# A target surface energy among films that contain gold

We look among 10 films that contain gold for one whose surface energy is 0.41 J/m², to within 0.02 J/m². Each candidate is calculated separately with EAM in LAMMPS.

Here is the mean nearest-neighbour distance of each candidate, known from earlier calculations:

| candidate | crystal structure | film | mean nearest-neighbour distance (Å) |
|---|---|---|---|
| AuW(110) | CsCl type | 18.1 Å | 2.788 |
| Ni3Au2(10-11) | R-3m | 4.7 Å | 2.479 |
| Cu5Au2(100) | C2/m | 8.7 Å | 2.522 |
| AuPt(10-10) | R-3m | 4.1 Å | 2.660 |
| Cu3Au2(001) | C2/m | 11.1 Å | 2.557 |
| AgAu6(001) | C2/m | 19.1 Å | 2.804 |
| Cu9Au2Pt(0001) | P-3m1 | 19.2 Å | 2.589 |
| MgAu(110) | CsCl type | 4.7 Å | 2.802 |
| AgAu(110) | P4/mmm | 6.2 Å | 2.773 |
| CoAu(110) | P4/mmm | 3.9 Å | 2.570 |

Among films that contain gold, a larger mean nearest-neighbour distance has mostly gone with a lower surface energy in earlier results, so the search uses that.

Starting with Cu3Au2(001), we get a surface energy of 1.49 J/m². Above target. Next is MgAu(110), with a larger mean nearest-neighbour distance of 2.802 Å. Result: 0.41 J/m². That settles it. This crystal is the one looked for.